A target volume per atom of 15.4 Å³ for BaZrO3 (cubic perovskite), within 0.1 Å³, is approached by varying the biaxial strain in the (001) plane, with each run computed using AM05 in Quantum ESPRESSO. Only the settings 0, +1.5, +3 and +4.5 % were accessible to the calculations.

An initial run at 0 % yields 14.8 Å³.

+3 % was tried next, because the value so far was too low and stretching a crystal usually gives it more volume. It gave 15.4 Å³. This result is within the tolerance, so the search was concluded.